**Searching crystals that contain barium for a target longitudinal speed of sound**

Using PBEsol in the unnamed code, we calculate the longitudinal speed of sound of 8 crystals that contain barium one after the other until one of them comes within 0.04 km/s of 4.56 km/s.

Earlier calculations provide the volume per atom of every candidate, as summarized in the following table.

| candidate | volume per atom (Å³) |
|---|---|
| Ba2Nb2O7 (C2/m) | 19.991 |
| BaCaW2O8 (I-4) | 14.656 |
| KBaTa2O6 (Fm-3m) | 13.077 |
| BaSrCu2S2F2 (P4mm) | 17.232 |
| BaZnO2 (Cmcm) | 15.136 |
| BaHfAs2 (R-3m) | 25.546 |
| Ba5SeS4 (C2/m) | 32.382 |
| BaSr2Pt3Sb3 (R32) | 27.099 |

In crystals that contain barium, as earlier results show, the longitudinal speed of sound mostly decreases as the volume per atom becomes larger. This served as our guide in the search.

We start with BaSr2Pt3Sb3, which gives 3.45 km/s.

Since the value is too low, the next choice is Ba2Nb2O7, with a smaller volume per atom of 19.991 Å³. Its result is 4.14 km/s.

The next candidate is chosen with a straight line through the last two results, which meets the target at a volume per atom of about 15.664 Å³. This is closest to BaZnO2 (15.136 Å³), which gives 5.05 km/s.

A straight-line estimate through the latest two results gives a volume per atom of about 17.750 Å³. Of the candidates not yet calculated, BaSrCu2S2F2 lies nearest, at 17.232 Å³, and yields 4.66 km/s.

The search is stopped at this point. Taken together, the results and the search rule place the volume per atom of the wanted crystal between 17.232 Å³ and 19.991 Å³, with 4.56 km/s as the aim. No untried candidate has a volume per atom inside that interval. The nearest value we obtained was 4.66 km/s, for BaSrCu2S2F2.